The minimum direct gap of Pb4TeSe2S (C2/m) as a function of biaxial strain in the (001) plane

At which biaxial strain in the (001) plane does the minimum direct gap of Pb4TeSe2S (C2/m) come to 0.454 eV, within 0.006 eV? We answer this with rev-vdW-DF2 calculations in CP2K. Before these calculations, we relax the crystal structures with r2SCAN. Runs are available at -1.5, -0.75, 0, +0.75 and +1.5 % and at no other setting.

The search begins at 0 %, which gives 0.410 eV. This is too low, and one run does not show which way to go, so we try -1.5 % next. It gives 0.326 eV.

The last two runs define a straight line that hits the target at about +0.79 %. We calculate at the nearest available setting, +0.75 %, which gives 0.435 eV. The value moves toward the target without reaching it, so the next run goes further, to +1.5 %, and yields 0.452 eV. The value is close enough to the target, so the search concludes after four runs.